We look for a crystal among 17 crystals that contain arsenic with a volume per atom of 24.735 Å³. A deviation of up to 0.600 Å³ is accepted. Each candidate is calculated separately with the unnamed code at the r2SCAN level.

Each candidate comes with a known mean atomic mass, shown here.

```
candidate,mean atomic mass (u)
BAs (rock salt),42.9
In2BAs3 (P3m1),77.5
GaB3As4 (P-43m),50.2
GaAlAs2 (R3m),61.6
B2AsN (I-42d),27.6
ZnGaAs2 (I-42d),71.2
La3ScAs4 (Pm-3m),95.2
NbAs (zinc blende),83.9
GaAs (P4/mmm),72.3
CaIn2As2 (P6_3/mmc),83.9
Ga4As3P (Pm),66.8
AsP (rock salt),52.9
Ga3AlAs4 (P-43m),67.0
Ga4AsP3 (P-43m),55.8
Ga3AsN2 (P3m1),52.0
In3BAs4 (Cm),81.9
GaIn3As4 (Amm2),89.2
```

Earlier results for crystals that contain arsenic show a trend. Those with a higher mean atomic mass mostly have a larger volume per atom. We use this to guide the choice.

1. For GaIn3As4, the first candidate, we get 27.035 Å³.
2. This is too high. So we pick a crystal with a lower mean atomic mass: In3BAs4, at 81.9 u. It gives 24.319 Å³.

This crystal meets the target of 24.735 Å³ within the tolerance. We stop here, after two runs.